# LaAlO3 (Imma): finding the shear strain between [100] and [010] that gives a chosen minimum direct gap

I looked for the shear strain between [100] and [010] at which LaAlO3 (Imma) has a minimum direct gap of 3.962 eV, allowing 0.006 eV either way, and used rVV10 in Quantum ESPRESSO for every run. Before these calculations, the crystal structures were relaxed with PBEsol. Runs can be done at 0, +1.12, +2.25 and +3.38 % and at no other setting.

The first run, at 0 %, gave 3.900 eV. My first run used a setting at one end of the available range, and its value was already too low. That left only the settings on one side, so I ran +1.12 % next, which gave 3.960 eV. Since this lies within the tolerance, no further runs were needed. The search took two runs in total.